Searching among crystals that contain molybdenum for a crystal with a chosen maximum zone-centre phonon frequency without LO shift

The aim is to find which of 11 crystals that contain molybdenum has a maximum zone-centre phonon frequency without LO shift of 671 cm⁻¹, within 20 cm⁻¹, calculating one candidate at a time with PET-OMAD-S in UPET.

Earlier calculations already provide mean nearest-neighbour distance for all candidates, summarised in this table.

| candidate | structure | mean nearest-neighbour distance (Å) |
|---|---|---|
| TaV2MoC4 | C2/m | 2.0747 |
| NbMo | Imm2 | 2.7295 |
| NbWMo5 | Fmm2 | 2.7064 |
| TaWMoAs3 | P3m1 | 2.5522 |
| Al5Mo | P6_322 | 2.7359 |
| Ta4MoC5 | C2/m | 2.1745 |
| HfMoN | I-4m2 | 2.1128 |
| ReMo | CsCl type | 2.6905 |
| W2MoSi6 | Fmmm | 2.5916 |
| MoSiC2 | R3m | 1.9209 |
| TiAl6Mo | C2/m | 2.6710 |

Guiding the choice is a rule from earlier results for crystals that contain molybdenum: as mean nearest-neighbour distance rises, maximum zone-centre phonon frequency without LO shift mostly falls.

1. For the first candidate, ReMo, the maximum zone-centre phonon frequency without LO shift comes out at 80 cm⁻¹.
2. Too low. Next is MoSiC2, whose mean nearest-neighbour distance of 1.9209 Å is smaller, with a result of 779 cm⁻¹.
3. Joining the last two results by a straight line gives a mean nearest-neighbour distance of about 2.0398 Å. TaV2MoC4, with 2.0747 Å, is nearest among those left and yields 722 cm⁻¹.
4. From the last two results, a straight line points to a mean nearest-neighbour distance of about 2.2123 Å. Closest to that is Ta4MoC5, with 2.1745 Å, which gives 702 cm⁻¹.
5. Since the result is above the target, TaWMoAs3 is chosen next for its larger mean nearest-neighbour distance of 2.5522 Å. Its result is 291 cm⁻¹.

After five runs, the search has not found the wanted crystal. The results so far, together with the rule that guided the search, place its mean nearest-neighbour distance between 2.1745 Å and 2.5522 Å, yet none of the untried candidates falls in that range. The closest result came from Ta4MoC5, with 702 cm⁻¹.